## Which biaxial strain in the (10-10) plane brings MnFeSeS (R3m) to the target density?

Here we search for the biaxial strain in the (10-10) plane at which the density of MnFeSeS (R3m) equals 6.41 g/cm³ to within 0.02 g/cm³, using PBEsol in the unnamed code. The settings we can compute are limited to -2.4, -1.2, 0, +1.2 and +2.4 %.

Our first run is at +1.2 % and gives 6.33 g/cm³. With the value too low at this point, the physics helps: stretching a crystal usually lowers its density. Following that, the next setting is -1.2 %, which gave 6.49 g/cm³.

Drawing a straight line through the last two results puts the target at about 0.0 %. We run at 0 %, the closest setting available, and get 6.41 g/cm³. This is close enough to the target of 6.41 g/cm³, and the search ends after three runs.

Here is a summary of all the runs above, listed in the order we ran them.

| strain (%) | density (g/cm³) |
|---|---|
| 1.2 | 6.33 |
| -1.2 | 6.49 |
| 0 | 6.41 |